Which of 8 crystals that contain ruthenium has a net spin moment per atom of 0.496 μB, within 0.020 μB? We calculate the net spin moment per atom one candidate at a time with revPBE in Quantum ESPRESSO. Before these calculations, PBE relaxes all crystal structures.

For each candidate, the density of states near the Fermi level is already known from earlier calculations:

| candidate | structure | DOS within 0.2 eV of the Fermi level (states/eV per atom) |
|---|---|---|
| SrRuO3 | Imma | 0.382 |
| Sr2HfRuO6 | P4/mmm | 0.485 |
| AlNi6Ru | P4/mmm | 1.031 |
| Ba2TaRuO6 | P4/mmm | 0.292 |
| BaRu2PbO6 | Imm2 | 0.394 |
| BaSrRu2O6 | Imm2 | 0.386 |
| RuBiO3 | R3m | 0.528 |
| Co2NiRu | Pmm2 | 1.192 |

The search relies on earlier results for crystals that contain ruthenium, in which a higher density of states near the Fermi level mostly comes with a larger net spin moment per atom. First we calculate BaRu2PbO6 and obtain 0.383 μB. The last value lies below the target, so the next candidate needs a higher density of states near the Fermi level. We choose RuBiO3 (0.528 states/eV per atom), which gives 0.163 μB. Against the rule of thumb, RuBiO3 takes us further from the target. The density of states near the Fermi level is clearly not all that counts, and we go on. To bring the value up, we take AlNi6Ru, a crystal with a higher density of states near the Fermi level of 1.031 states/eV per atom. The result is 0.485 μB. The result identifies this crystal as the one sought, which completes the search.